# Finding the share of Ga replaced by In that gives GaAs (zinc blende) a chosen density

Calculations with PET-OMat-S in UPET are used to find out at which share of Ga replaced by In the density of GaAs (zinc blende) equals 5.31 g/cm³, within 0.01 g/cm³. Only the following settings are available for runs: 0, 25, 50, 75 and 100 %.

Starting at 75 %, we find 5.26 g/cm³. Too low, but a single point says nothing about the slope. We therefore run at 25 %, which gives 5.12 g/cm³. From a straight line through the last two points we estimate 93 %. The closest setting available is 100 %, giving 5.31 g/cm³. The value falls within the tolerance, so no further runs are needed. In all, the search took three runs.

For reference, all runs are collected in the following table in the order they were made.

| share replaced (%) | density (g/cm³) |
|---|---|
| 75 | 5.26 |
| 25 | 5.12 |
| 100 | 5.31 |